### Finding the right band gap among crystals of space group P3m1 that contain nitrogen

Here we search 8 crystals of space group P3m1 that contain nitrogen for a band gap of 4.06 eV. The tolerance is 0.10 eV. We calculate one candidate after the other with AM05 in SIESTA.

Here is the mean nearest-neighbour distance of each candidate, as found in earlier calculations.

```json
[
  {"candidate": "HfMoN2", "mean nearest-neighbour distance (Å)": 2.211},
  {"candidate": "GaBN2", "mean nearest-neighbour distance (Å)": 1.659},
  {"candidate": "NbWCN", "mean nearest-neighbour distance (Å)": 2.196},
  {"candidate": "ScInN2", "mean nearest-neighbour distance (Å)": 2.115},
  {"candidate": "InBN2", "mean nearest-neighbour distance (Å)": 1.714},
  {"candidate": "WMoN2", "mean nearest-neighbour distance (Å)": 1.984},
  {"candidate": "HfTiVN3", "mean nearest-neighbour distance (Å)": 2.120},
  {"candidate": "AlBN2", "mean nearest-neighbour distance (Å)": 1.648}
]
```

We can lean on earlier results for crystals of space group P3m1 that contain nitrogen. In those, crystals with a larger mean nearest-neighbour distance mostly had a smaller band gap. The choice follows this trend.

We begin with WMoN2 and get 0.00 eV. Too low. The next candidate should have a smaller mean nearest-neighbour distance. We choose AlBN2, whose mean nearest-neighbour distance is 1.648 Å, and get 4.06 eV. This is the crystal we were looking for.